CoNiSiGe (P2_1/m): setting the in-plane stress by biaxial strain in the (010) plane

The task for CoNiSiGe (P2_1/m) is to find the biaxial strain in the (010) plane that brings its in-plane stress to 1.263 GPa, within 0.200 GPa, using PBEsol calculations in VASP. Of all possible settings, only -2, -1, +1 and +2 % can be used in a run.

Starting point -2 % yields -2.046 GPa. Because more stretching needs more tensile stress, a value that is too low means stepping toward -1 %. Result: -1.263 GPa. From the last two runs, a linear estimate gives roughly +2.2 %. The closest setting that can be run is +2 %, and it yields 2.559 GPa. Drawing a straight line through the two latest results puts the target at about +1.0 %, so +1 % is used as the nearest available setting. Result: 1.360 GPa. This meets the tolerance. Search finished.